The task is to find out at which biaxial strain in the (0001) plane the volume per atom of YB2 (P6/mmm) equals 12.022 Å³, within 0.020 Å³, using calculations with PBEsol in SIESTA. The available settings are 0, +0.8, +1.6 and +2.4 %, and runs can only be done at these values.

The calculation at +2.4 % comes first and gives 12.316 Å³.

The value so far is too high. Since stretching a crystal usually gives it more volume, the next run uses +0.8 %, and it gives 12.014 Å³.

We have hit the target of 12.022 Å³ closely enough, so no more runs are needed. In total the search took two runs.